At what share of Al replaced by Sc is the density of LaYAl2O6 (I-42m) equal to 5.371 g/cm³, within 0.030 g/cm³? We settle this with MACE-MPA-0+D3(BJ) calculations in MACE. Only the settings 0, 25, 50, 75 and 100 % can actually be computed here.

At 25 %, the first result is 5.787 g/cm³. The value is too high, and one run alone does not show the direction, so we add a run at 0 %. Result: 5.934 g/cm³.

Going by a straight line through the two latest runs, the target sits at about 96 %. We run at 100 % and obtain 5.384 g/cm³. This lands close enough to 5.371 g/cm³, and we stop.